Biaxial strain in its plane required for a target band gap in WMo2S6 (single layer)

At which biaxial strain in its plane does WMo2S6 (single layer) have a band gap of 1.683 eV, within 0.060 eV? This is determined with HSE06 calculations in VASP. Structural relaxation was done separately, with PBE, before these runs. The answer must come from runs at 0, +1.2, +2.4 and +3.6 %, since these are the only settings that can be computed.

A first calculation at +2.4 % yields 1.567 eV. The value is below target. To find the direction, the next run is at +3.6 %: 1.306 eV. Wrong direction. A run at +1.2 %, on the other side, gives 1.853 eV. Look at +1.2 % and +2.4 %. No other setting lies between them. The target of 1.683 eV falls between their results. But both results miss the tolerance. So the search ends with +2.4 % as the closest, at 1.567 eV. Drawing a straight line between the two results gives about +1.9 %.